At what biaxial strain in the (010) plane is the density of AlAgO2 (Pna2_1) equal to 5.571 g/cm³, within 0.010 g/cm³? PBEsol calculations in VASP give the answer. The available settings are -2.4, -1.2, 0, +1.2 and +2.4 %, and no others can be run.

The first run, at 0 %, gives 5.516 g/cm³. The current value is too low. It is known that stretching a crystal usually lowers its density. This points to -1.2 %, and the run there gives 5.574 g/cm³. This meets the target of 5.571 g/cm³ within the tolerance, and the search ends after two runs. An interpolation between the runs gives about -1.14 % for exactly 5.571 g/cm³.